The aim here is to find the share of H replaced by O at which the lattice parameter c of TiH2 (I4/mmm) reaches 4.217 Å, within 0.020 Å. This is done with calculations using RPBE in VASP 6.6.1. No settings other than 0, 6.25, 12.5 and 25 % can be used in the calculations.

At 6.25 %, the first calculation gives 4.503 Å. The value is above the target. Since a single run does not show the direction, a second run at 0 % is needed, and it gives 4.227 Å. With this value inside the tolerance, the search is finished.